A worked search: matching a target band gap among crystals that contain tellurium

Here we search 16 crystals that contain tellurium for one with a band gap of 1.21 eV, with a tolerance of 0.09 eV. Each step is an HSE06 calculation in VASP for a single candidate. The geometry of each crystal comes from an earlier relaxation with PBEsol, a separate method.

For every candidate, the mean atomic mass is already known. The table lists it.

```json
[
  {"candidate": "Zn2TeS", "structure": "P-4m2", "mean atomic mass (u)": 72.60},
  {"candidate": "Ge2SnTe2Se", "structure": "P3m1", "mean atomic mass (u)": 99.69},
  {"candidate": "HfTeH2", "structure": "P4/mmm", "mean atomic mass (u)": 77.03},
  {"candidate": "ZnHg7Te5Se3", "structure": "R3m", "mean atomic mass (u)": 146.53},
  {"candidate": "ZnCdTe2", "structure": "P3m1", "mean atomic mass (u)": 108.25},
  {"candidate": "Zn5HgTe4Se2", "structure": "P3m1", "mean atomic mass (u)": 99.65},
  {"candidate": "YAgTe2", "structure": "P-42_1m", "mean atomic mass (u)": 112.99},
  {"candidate": "In2HgTe4", "structure": "I-4", "mean atomic mass (u)": 134.38},
  {"candidate": "Sr2NiTeO6", "structure": "C2/m", "mean atomic mass (u)": 45.75},
  {"candidate": "LiAgTe", "structure": "half-Heusler", "mean atomic mass (u)": 80.80},
  {"candidate": "Ga2Cu2Te3S", "structure": "C2", "mean atomic mass (u)": 85.17},
  {"candidate": "Hg4TeSe3", "structure": "P3m1", "mean atomic mass (u)": 145.86},
  {"candidate": "Hg4PbTe4Se", "structure": "R3m", "mean atomic mass (u)": 159.89},
  {"candidate": "MgCdTe2", "structure": "P3m1", "mean atomic mass (u)": 97.98},
  {"candidate": "GeSb2Te4", "structure": "I-4m2", "mean atomic mass (u)": 118.08},
  {"candidate": "Cd4Te2SeS", "structure": "Cm", "mean atomic mass (u)": 101.98}
]
```

A useful pattern from earlier results: among crystals that contain tellurium, a higher mean atomic mass mostly comes with a smaller band gap. We will use this as a guide.

To begin, we take LiAgTe, which gives 1.64 eV. Too high. The next candidate should have a higher mean atomic mass, so we take MgCdTe2, at 97.98 u, and get 2.20 eV. With MgCdTe2, the search moved away from the target despite the rule of thumb. The mean atomic mass does not decide everything, and we continue. To bring the value down toward the target, we try In2HgTe4, with a higher mean atomic mass of 134.38 u. The result is 1.25 eV. This is within the tolerance of the target, so this crystal is the one we were looking for.